The pressure needed for a given volume per atom of Ni6Ge2P (P-62m)

The aim is a volume per atom of 11.04 Å³ for Ni6Ge2P (P-62m), within 0.02 Å³, by changing the pressure. Each setting was calculated with PBEsol, using VASP. Since the calculations can only be done at 0, 2, 4 and 6 GPa, the question really comes down to which of these settings gets closest.

A first run at 0 GPa gives 11.36 Å³. The current result is too high, and pressure lowers the volume per atom. Putting those two together, the next setting to try was 2 GPa. It gave 11.25 Å³.

A linear estimate from the last two runs suggests 5.8 GPa. I ran the nearest available setting, 6 GPa, and got 11.05 Å³. This result is within the tolerance, which ends the search.